Search among crystals of the WC type for a target lattice parameter c

This section records a search among 10 crystals of the WC type for one with a lattice parameter c of 4.2582 Å, within 0.0700 Å. Each candidate was calculated in turn with r2SCAN in VASP 6.6.1.

Below, each candidate is listed with its known mean atomic mass.

```
candidate	mean atomic mass (u)
AgSn	113.3
RuRe	143.6
AgAu	152.4
WSi	106.0
CdPd	109.4
TaC	96.5
HfSe	128.7
MoSb	108.9
ZrS	61.6
WN	98.9
```

Among crystals of the WC type, earlier results show that those with a higher mean atomic mass mostly have a larger lattice parameter c. I used this to guide the choice.

For the first candidate, AgAu, the lattice parameter c is 4.7836 Å. The result lies above the target, so the next candidate was RuRe, with a lower mean atomic mass of 143.6 u. Its result is 4.3380 Å. Since the result is too high, the next candidate has a lower mean atomic mass. I chose HfSe (128.7 u), which gives 3.6011 Å. Outcome of the search: no crystal found. Judging from the results and the rule I followed, the mean atomic mass of the wanted crystal should lie between 128.7 u and 143.6 u, yet no remaining candidate has a value there. Closest result: RuRe, 4.3380 Å.